Selecting a crystal by density of states near the Fermi level among crystals of space group P3m1

Which of 8 crystals of space group P3m1 has a density of states near the Fermi level of 0.191 states/eV per atom, within 0.010 states/eV per atom? The density of states near the Fermi level is calculated with optB88-vdW in VASP 6.6.1, one candidate at a time. Structures used here come from an earlier relaxation with rev-vdW-DF2. Known values of mean atomic mass for all candidates are as follows.

| candidate | mean atomic mass (u) |
|---|---|
| Ge2SeS3 | 53.40 |
| SnGeSiC | 57.86 |
| CdSnPCl | 74.39 |
| Ti2TeSe2S | 68.89 |
| CdGePCl | 62.87 |
| CdPbPCl | 96.51 |
| SiSnPbC | 91.50 |
| PtSiSnC | 88.47 |

Guiding the choice here is a trend from earlier results for crystals of space group P3m1, in which a higher mean atomic mass mostly comes with a higher density of states near the Fermi level.

Starting with PtSiSnC, the density of states near the Fermi level comes out as 0.293 states/eV per atom.

CdSnPCl follows, as its mean atomic mass of 74.39 u is lower and the last result was too high. The result is 0.185 states/eV per atom.

The search is complete, since this crystal's result is within the tolerance.